For B2SbAs (R3m), we look for the share of B replaced by Al that gives a lattice parameter a of 4.1597 Å (within 0.0200 Å). Calculations with MACE-MPA-0 in MACE 0.3.16 will tell us. Runs are possible at 0, 25, 50, 87.5 and 100 %, and at no other setting.

First try: 0 %. This gives 3.5707 Å. We started at the extreme setting. The value was too low. So we can only move in one direction, and 50 % comes next. It gives 3.9498 Å.

Fit a straight line to the last two points. The target falls at roughly 78 %. So we run at 87.5 %, the nearest setting. We get 4.1485 Å. That is within the tolerance, so the search ends.